Step by step: choosing the strain along a shortest lattice vector under uniaxial stress for a wanted band gap in W2SeS3 (single layer)

In this example we wanted to know at which strain along a shortest lattice vector under uniaxial stress the band gap of W2SeS3 (single layer) reached 1.66 eV, within 0.04 eV. We answered this with r2SCAN calculations in VASP 6.6.1. As a first step, done beforehand, the crystal structures had been relaxed with PBE. We restricted ourselves to 0, +1, +2 and +4 %, because no calculations could be carried out at any other setting.

Our first run was at 0 %. It gave 1.86 eV. We had started at one end of the range, and the result there was already too high. Because no setting lay further out on that side, the search could only continue in the other direction. The next run used +2 % and returned 1.73 eV. The last two runs defined a straight line, which met the target at about +3.1 %. We chose +4 % as the nearest setting, and it gave 1.54 eV. The search finished with no match. Between the neighbouring settings +2 % and +4 % the result passed through the target of 1.66 eV, but neither run came within the tolerance. The closer of the two was +2 %, which gave 1.73 eV. A straight line through both results reached the target at about +2.7 %.